For CuBr (Pa-3), the pressure was sought at which the band gap equalled 1.86 eV to within 0.01 eV. The band gap was calculated with HSE06 using VASP. These calculations were performed on structures relaxed in advance with PBEsol. Runs were possible only at the following settings: 0, 2, 4 and 6 GPa.

The search began at 0 GPa, where the result was 1.77 eV.

Because the opening run sat at an extreme of the range and its result fell short of the target, the search continued from the one side left open. Setting 4 GPa was tried next and yielded 1.86 eV. The value was within the tolerance, so the search concluded after two runs.